**The pressure required for a prescribed band gap in SrSnO3 (I4/mcm)**

I ask at which pressure the band gap of SrSnO3 (I4/mcm) reaches 2.725 eV, within 0.020 eV, and answer this with r2SCAN calculations in VASP. I could only run calculations at 0, 1.5, 3 and 6 GPa, so the answer is restricted to these settings.

My first run, at 0 GPa, gives 2.511 eV.

I began at an extreme of the setting range and obtained a value below the target. That left settings on one side only, and I continued with 3 GPa, which yielded 2.729 eV.

The result agrees with 2.725 eV within the tolerance, which concluded the search. In total I made two runs.